For GaIn3S6 (R3), the question is what biaxial strain in the (0001) plane gives a strain normal to the plane of -2.517 %, within 0.300 %. Runs at different settings were calculated in GPAW with PBEsol. Only a fixed set of settings is available for the runs, namely -3, -1.5, +1.5 and +3 %.

A first run is made at +1.5 %, and it gives -1.326 %. At this stage the value is too high. Since a crystal that is stretched in a plane usually gets thinner across it, the search moved to +3 %, and the calculation there gave -2.611 %. This meets the target of -2.517 % within the tolerance, and the search ends. Interpolation between the runs gives about +2.89 % as the setting for exactly -2.517 %.